For MgTe (rock salt), the thickness of a film with (001) faces is sought at which the minimum direct gap amounts to 1.08 eV, with a tolerance of 0.02 eV. Calculations with PBE+D3 in GPAW serve to find it. All calculations were performed on structures that had been relaxed with r2SCAN beforehand. The settings open to calculation are restricted to 9, 11.9, 14.9 and 17.9 Å.

At 9 Å, the first run yields 1.27 eV.

A value that is too high was obtained in the first run, which used the end point of the range of settings. The remaining settings all lie on one side of it, and 11.9 Å is taken next. It gives 1.07 eV.

This is within the tolerance, and the search ends.